Selection among crystals that contain gallium by band gap

Among 9 crystals that contain gallium, we seek a crystal whose band gap equals 4.2 eV to within 0.1 eV. Candidates are calculated one after the other with r2SCAN+D3(BJ), using the unnamed code. Before these calculations, the structures were relaxed with PBEsol. For all candidates the mean atomic mass is available in advance. It is listed below.

| candidate | structure | mean atomic mass (u) |
|---|---|---|
| Ga5SbAs4 | Cm | 77.0 |
| Sc2AlGaSiO8 | Cm | 26.4 |
| Al4Ga4As5P3 | Pm | 53.4 |
| GaIn3P4 | Cm | 67.3 |
| Al4Ga4Sb3As5 | Pm | 70.4 |
| Al3Ga4InAs8 | Pm | 67.1 |
| GaIn3As4 | Cm | 89.2 |
| GaInN2 | Cm | 53.1 |
| GaIn3N4 | Cm | 58.8 |

The selection relies on a trend found earlier for crystals that contain gallium: a higher mean atomic mass mostly accompanies a smaller band gap.

The search begins with GaIn3N4. Its band gap is 0.2 eV. Too low a result calls for a lower mean atomic mass. The candidate Sc2AlGaSiO8, at 26.4 u, gives 4.2 eV. With this result the search among the crystals is complete, after two runs.